Searching crystals that contain antimony for a given elastic constant C12

Let's find a crystal among 13 crystals that contain antimony whose elastic constant C12 is 56.4 GPa, within 2.0 GPa. We run the unnamed code with PBEsol on one candidate at a time.

Each candidate's volume per atom is already known from earlier calculations, and the table collects them:

```
candidate             volume per atom (Å³)
ZrZn4Sb2As2 (P4/mmm)                21.767
Zr2AlSb3 (P-4m2)                    22.027
KSnSb (P6_3mc)                      35.791
V6SnSb (Pm-3)                       14.578
GaIn3Sb2P2 (R3m)                    28.314
InSbAsN (P3m1)                      22.288
AuSnSb (P2_13)                      24.349
Th2SbIO2 (P4mm)                     21.420
Ga4SbAsP2 (I-42m)                   22.648
In4SbAsP2 (I-42m)                   28.210
RbGaSbH (P3m1)                      25.625
Al3Ga2InSb6 (P3m1)                  29.827
Ga3Sb2As (I-4m2)                    26.517
```

Earlier results give a useful rule for crystals that contain antimony: where the volume per atom is larger, the elastic constant C12 is mostly lower. We let this guide the choice. First up is Th2SbIO2, with an elastic constant C12 of 60.6 GPa. The result exceeds the target. The next choice, InSbAsN, has a larger volume per atom of 22.288 Å³ and gives 78.7 GPa. InSbAsN doesn't follow the rule of thumb, since its result lies further from the target. So there is more to it than the volume per atom. To bring the value down, we need a larger volume per atom. Ga3Sb2As has 26.517 Å³ and gives 21.7 GPa. The linear estimate from the last two results is a volume per atom of about 23.943 Å³. We take AuSnSb (24.349 Å³), the closest one left, and get 55.0 GPa. So AuSnSb is our crystal, with 55.0 GPa, close enough to 56.4 GPa. We needed four runs.